The question is which of 8 crystals that contain aluminium has a minimum direct gap of 4.18 eV, within 0.10 eV. The minimum direct gap is calculated with LAK in VASP, one candidate at a time.

Here is the volume per atom for each candidate, taken from earlier calculations:

| candidate | structure | volume per atom (Å³) |
|---|---|---|
| ScAlInN3 | P3m1 | 11.0 |
| Al2GaInP4 | Pm | 22.2 |
| AlIn2BN4 | Cm | 11.9 |
| GaAlN2 | R3m | 11.1 |
| Al3Sb2As | P3m1 | 28.3 |
| Al2GaAs3 | P3m1 | 23.6 |
| LaYAl2O6 | P4/mmm | 10.6 |
| AlN | wurtzite | 10.5 |

Among crystals that contain aluminium, a larger volume per atom mostly goes with a smaller minimum direct gap, at least in earlier results. That is a useful guide here. First up is AlIn2BN4, which gives 1.12 eV. Too low. Moving to a smaller volume per atom, the next candidate is AlN at 10.5 Å³, giving 5.36 eV. Based on a straight line through the previous two results, a volume per atom of about 10.9 Å³ should do it. That makes ScAlInN3 (11.0 Å³) the best choice left, and it gives 2.88 eV. With the last result too low, LaYAl2O6 follows (volume per atom 10.6 Å³, which is smaller), and it gives 4.19 eV. With that, the search is over, since this crystal meets the target within tolerance.